The question considered here is the strain along [001] under uniaxial stress at which SiGeO4 (Cmmm) attains a band gap of 5.2 eV, with a tolerance of 0.1 eV. Calculations with G0W0@PBE, carried out in VASP, are used to answer it. The crystal structures had been relaxed with PBEsol beforehand. Calculations are available only at -2.4, -1.2, 0, +1.2 and +2.4 %.

A first calculation at -2.4 % yields 5.9 eV. A value that is too high at the very edge of the range leaves only one direction open. Accordingly, -1.2 % is tried next, with a result of 5.7 eV.

The direction of the last step was correct, but its size was not sufficient. A run further on, at 0 %, yields 5.6 eV. The last step moved the value in the right direction but not far enough. The next run is at +2.4 %, further along, and gives 5.2 eV. With this result inside the tolerance, the search is complete after four runs.